Finding the share of Sb replaced by P that gives a target lattice parameter a for ScSb (rock salt)

For ScSb (rock salt), I searched for the share of Sb replaced by P that gives a lattice parameter a of 5.239 Å within 0.030 Å, using PBEsol in Quantum ESPRESSO 7.5. The setting can only take the values 0, 25, 50, 75 and 100 %.

A first run at 50 % yields 5.549 Å. That is too high, and one run does not show which direction helps, so I ran 75 % as well: 5.405 Å.

Right direction, too short. Going further, to 100 %, gives 5.247 Å. That is close enough to 5.239 Å to be within the tolerance, so no further runs are needed.